Calculations with PBE, run in CP2K 2026.2, are used to locate the strain along [010] under uniaxial stress at which the transverse strain of ZrHfCo4Si4 (Cmmm) comes to −0.73 %, with a tolerance of 0.08 %. Calculations are available at -3, -1.5, +1.5 and +3 % and at no other settings.

We begin at −1.5 %, where the calculation yields 0.44 %.

The value so far is too high. Since a crystal that is stretched in one direction usually shrinks across it, the next setting is +3 %, which gives −0.75 %.

Here the result agrees with the target of −0.73 % to within the tolerance, and the search closes after two runs.

An interpolation between the runs places the exact value of −0.73 % at about +2.92 %.